The aim is a density of 8.737 g/cm³ for W2Se3S (C2/m), within 0.020 g/cm³, and the biaxial strain in the (100) plane needed for it is determined by calculation (PBE+D3(BJ), GPAW). The runs are limited to 0, +1, +2 and +3 %, and no other settings can be calculated.

A first run was made at +2 %, giving 8.883 g/cm³. The result so far is too high. Given that stretching a crystal usually lowers its density, the appropriate next setting is +3 %, and the value obtained with it is 8.743 g/cm³. This agrees with the target of 8.737 g/cm³ within the tolerance. The search is therefore completed, after two runs.